Finding the biaxial strain in the (001) plane at which BiFeO3 (P4mm) reaches a target density

At which biaxial strain in the (001) plane does the density of BiFeO3 (P4mm) reach 7.975 g/cm³, within 0.009 g/cm³? This question is answered by calculations with rev-vdW-DF2 in VASP. The setup permits calculations at -1.6, -0.8, 0, +0.8 and +1.6 %, and no other values can be chosen.

A first calculation is made at 0 %. The result is 7.927 g/cm³. Because the current value is too low and stretching a crystal usually lowers its density, the setting is moved accordingly. The run at -1.6 % gives 8.030 g/cm³.

A linear estimate from the last two runs places the target near -0.75 %. We therefore run at -0.8 %, the closest setting available, and obtain 7.975 g/cm³. This agrees with the target of 7.975 g/cm³ within the tolerance, which concludes the search after three runs.